Finding a chosen mean nearest-neighbour distance among crystals of space group Pm that contain chlorine

Which of 8 crystals of space group Pm that contain chlorine has a mean nearest-neighbour distance of 2.851 Å, within 0.020 Å? The mean nearest-neighbour distance is calculated for one candidate at a time. The calculations use r2SCAN in the unnamed plane-wave code.

No calculation is needed for the mean atomic mass. It is known for every candidate, as listed.

```
candidate     mean atomic mass (u)
Ag5PS4ICl                     71.7
Mg4ClF7                       22.1
Cs4Sn4Br5Cl7                  82.7
LaScBr4Cl2                    71.8
Ca4ClF7                       27.4
Ba4ClF7                       59.8
Ca4Cl5F3                      32.9
Cs4Sn4BrCl11                  73.8
```

Earlier results cover crystals of space group Pm that contain chlorine. In them, the mean nearest-neighbour distance is mostly larger where the mean atomic mass is higher. This helps decide which candidate to try.

The search begins with Ca4ClF7. The mean nearest-neighbour distance is 2.292 Å.

The result is below the target. A crystal with a higher mean atomic mass is needed. Ag5PS4ICl has a mean atomic mass of 71.7 u, and it gives 2.365 Å.

That is too low. So the next crystal should have a higher mean atomic mass. The choice is Cs4Sn4Br5Cl7, with a mean atomic mass of 82.7 u. It gives 2.902 Å.

The result is above the target. A crystal with a lower mean atomic mass is needed. Cs4Sn4BrCl11 has a mean atomic mass of 73.8 u, and it gives 2.849 Å.

This crystal meets the target of 2.851 Å. The search is complete.